Finding the share of Cl replaced by Br that gives SbAsI3Cl3 (single layer) a chosen band gap

Task: find the share of Cl replaced by Br at which SbAsI3Cl3 (single layer) has a band gap of 3.24 eV, give or take 0.01 eV. Each run uses r2SCAN in GPAW. Runs are only possible at 0, 33.3, 50, 83.3 and 100 %.

At 33.3 %, the starting point, the value is 3.17 eV. The value is below the target. To find out which way to move, we add a run at 83.3 %. This gives 3.07 eV.

That took us further from the target. A run on the other side, at 0 %, gives 3.24 eV. The target is met, so the search finishes.